A crystal with a set maximum lasting d-shell moment, sought among crystals of three elements

Which of 12 crystals of three elements has a maximum lasting d-shell moment of 2.1 μB, within 0.1 μB? Candidates are calculated one after another with PBEsol+DMFT, run in w2dynamics. The crystal structures had been relaxed with a different method, PBEsol, before these calculations. DMFT describes the paramagnet at 600 K.

Values of maximum instantaneous d-shell moment from earlier calculations are given for each candidate in the table below.

| candidate | structure | max. instantaneous moment of a d shell (μB) |
|---|---|---|
| Cr2Pd5Pt | I4/mmm | 4.106 |
| MgNi2Te3 | P6_322 | 0.995 |
| NiCN2 | Cmcm | 1.788 |
| Sc2GaCo | P4/mmm | 1.493 |
| Al2Fe4Co | R-3m | 2.346 |
| CoNi3Ag4 | R3m | 1.867 |
| SmNiO3 | cubic perovskite | 1.298 |
| VCuO2 | P6_3/mmc | 1.808 |
| RuWN2 | P3m1 | 1.570 |
| Mg2VO3 | C2/m | 2.954 |
| FeCu3S4 | P-43m | 2.583 |
| CsVCl3 | P6_3/mmc | 2.999 |

Previous results for crystals of three elements indicate that a larger maximum instantaneous d-shell moment mostly comes with a larger maximum lasting d-shell moment. Candidates were chosen with this in mind.

First candidate: MgNi2Te3. Result: 0.2 μB. To bring the result up, FeCu3S4 is calculated next, with a larger maximum instantaneous d-shell moment of 2.583 μB. It gives 2.2 μB. This crystal meets the target. The search was completed in two runs.